Aim: find the pressure at which the volume per atom of MgO (rock salt) reaches 8.678 Å³, within 0.030 Å³. Calculations with PBE+D3(BJ) in VASP 6.6.1 answer this. Only the settings 0, 3, 6 and 12 GPa can be computed.

The first run, at 0 GPa, gives 9.271 Å³. The value is too high. We know that pressure lowers the volume per atom. So we move to 6 GPa. The result is 8.959 Å³. The last two runs define a straight line. It meets the target near 11.4 GPa. The closest setting is 12 GPa, which gives 8.692 Å³. The result is close enough to the target. No further run is needed.